Here 13 crystals of two elements are screened for a density of 2.456 g/cm³, with a tolerance of 0.400 g/cm³, by calculating one candidate after the other with PBE in the unnamed plane-wave code.

The mean atomic mass, known beforehand for all candidates, is given in the table below.

```
candidate	structure	mean atomic mass (u)
CsNi3	Cu3Au type	77
TaH	P4/mmm	91
WS3	Cu3Au type	70
Be2Te	R3m	49
GaSb	I-4m2	96
CrSn	P4/mmm	85
InSb	I-4m2	118
Rh2Ir	P6_3/mmc	133
SbP5	Cmmm	46
BTe	Cmcm	69
MoSi2	P4/mmm	51
Rb3Sn	Fm-3m	94
MgS	P4/nmm	28
```

Among crystals of two elements, earlier results indicate that a higher mean atomic mass usually goes with a higher density. That trend is used to guide the search.

1. For the first candidate, WS3, the calculated density is 7.584 g/cm³.
2. Being too high, this calls for a candidate with a mean atomic mass that is lower. MgS, at 28 u, gives 2.622 g/cm³.

This is the one we were after, which ends the search after two runs.